Which biaxial strain in the (001) plane gives InPt5P (P4/mmm) an in-plane stress of -2.4 GPa, within 0.4 GPa? Runs with MACE-MPA-0 in MACE 0.3.16 settle it. Runs are possible only at the following settings: -1.5, -0.75, +0.75 and +1.5 %.

A run at -1.5 % yields -4.8 GPa. So far the result is too low. Because more stretching needs more tensile stress, the search moves to +0.75 %, which gives 2.1 GPa. A straight line through the two latest runs points to about -0.72 %. The run at -0.75 %, closest to it, gives -2.3 GPa. That result is close enough to -2.4 GPa. The search stops after three runs.